# Finding the biaxial strain in the (0001) plane that gives ZnO (wurtzite) a desired volume per atom

Suppose we need the volume per atom of ZnO (wurtzite) to be 11.490 Å³, within 0.010 Å³. Calculations with PBEsol in the unnamed plane-wave code tell us which biaxial strain in the (0001) plane achieves this. Calculations are available only at the following settings: -2.4, -1.6, -0.8 and 0 %.

We begin at 0 % and obtain 11.778 Å³.

With the result too high, we can rely on a simple physical fact: stretching a crystal usually gives it more volume. The setting that this suggests next is -0.8 %, and it gives 11.683 Å³.

A straight line through the last two runs reaches the target at about -2.43 %. The nearest available setting is -2.4 %, which gives 11.485 Å³.

This is within the tolerance, so the search ends here after three runs.